Share of P replaced by N required for a given lattice parameter a of GaP (zinc blende)

For GaP (zinc blende), the share of P replaced by N is sought at which the lattice parameter a equals 5.445 Å within 0.050 Å. All runs use PBEsol in Quantum ESPRESSO 7.5. The data cover the settings 0, 25, 50, 75 and 100 % and no others.

Starting at 100 % yields 4.498 Å. Too low a value at the very first setting, which lies at one end of the range, leaves settings on one side only. Of these, 50 % is tried next and gives 4.971 Å.

A further step in the same direction, to 0 %, returns 5.435 Å. The search is complete after three runs, since the result lies within the tolerance.